The question is which strain along [0001] under uniaxial stress brings the effective hole mass of Mo2Se3S (P3m1) to 1.41 mₑ, within 0.02 mₑ. Calculations with PBE+D3(BJ) in VASP answer it. Runs are possible only at 0, +1.2, +2.4 and +3.6 %.

First setting: +1.2 %. Result: 1.26 mₑ. This undershoots the target. A second setting, +3.6 %, tests the direction. The result is 1.54 mₑ.

The linear estimate from the last two runs is about +2.5 %. The closest setting on offer is +2.4 %. The result is 1.40 mₑ. The result lies within the tolerance. No further runs are needed.